We searched for the pressure that gave In2PI (P-6m2) a density of 4.76 g/cm³, within 0.06 g/cm³. The calculations used rev-vdW-DF2 in Quantum ESPRESSO. We could run the calculations at 0, 1, 2 and 4 GPa and at no other settings.

The first run was at 0 GPa. It gave 4.25 g/cm³. So far the result was too low. It is known that pressure raises the density. That pointed to 1 GPa as the next setting. The run gave 4.54 g/cm³. We drew a straight line through the last two results. It hit the target near 1.8 GPa. We ran the closest setting, 2 GPa, and got 4.74 g/cm³. The target was 4.76 g/cm³, and this result fell within the tolerance. The search ended.